# Matching a target maximum zone-centre phonon frequency without LO shift among crystals that contain antimony

The question is which of the 15 crystals that contain antimony reaches a maximum zone-centre phonon frequency without LO shift of 321.80 cm⁻¹ within 40.00 cm⁻¹. Each candidate gets its own calculation with MACE-MPA-0 in MACE 0.3.16.

For all candidates the mean atomic mass is known in advance.

```
candidate        structure  mean atomic mass (u)
InB4Sb4As              R3m                 72.00
InAu4Sb              F-43m                170.74
InSbTe4               Cmmm                124.50
BiSbO4               P-4m2                 65.79
Al2Ga3Sb2As3           R3m                 73.14
Nb2SbC            P6_3/mmc                 79.90
Mn2FeSb              F-43m                 71.87
NaSbTeSe               R3m                 87.83
AuSbP2O7                C2                 44.79
Li2BiSbO6               R3                 44.06
BSbO3               P2_1/m                 36.11
MgAgSb        half-Heusler                 84.64
Li2NbSbO6              R-3                 32.45
AlGa3SbN3             P3m1                 49.99
AlGa2Sb3             I-4m2                 88.62
```

The candidates are crystals that contain antimony. In earlier results for such crystals, a higher mean atomic mass mostly went with a lower maximum zone-centre phonon frequency without LO shift. This rule guides the search.

The first calculation, for Nb2SbC, gives 499.84 cm⁻¹.

The value is too high. So the next pick is AlGa2Sb3, whose mean atomic mass is higher, at 88.62 u. It gives 289.07 cm⁻¹.

This crystal is the one sought. No further candidates need checking.